Calculations with r2SCAN in the unnamed plane-wave code were used to find the share of Al replaced by In at which YAl3 (Cu3Au type) attains a density of 6.83 g/cm³, within 0.20 g/cm³. Only the values 0, 16.7, 66.7, 83.3 and 100 % can be sampled in the calculations.

At 0 %, the first calculation yielded 3.69 g/cm³. Since the first run, at the outermost setting, gave too low a value, only one direction was left open. Accordingly, 16.7 % was examined next, and 4.43 g/cm³ was obtained. A linear estimate from the last two runs places the target near 71 %. The run was made at 66.7 %, the closest setting available, and gave 6.30 g/cm³. According to a straight line through the two latest results, the target lies at about 81 %. At 83.3 %, the nearest possible setting, 6.82 g/cm³ was obtained. As this falls within the tolerance, no further settings were examined.